For BaTe (rock salt), we look for the pressure that gives a band gap of 1.427 eV, to within 0.010 eV. Each run is a PBEsol calculation in Quantum ESPRESSO. Only the settings 0, 1, 2 and 3 GPa are open to calculation, and no values in between can be tried.

The first run, at 3 GPa, gives 1.225 eV. An extreme setting was used first, and it produced a value below what we want. The search can only go one way from there. The next run, with 2 GPa, gives 1.288 eV.

The last two points, joined by a straight line, reach the target at about -0.2 GPa. At 0 GPa, the nearest setting, the result is 1.421 eV. This meets the tolerance, and no further runs are needed.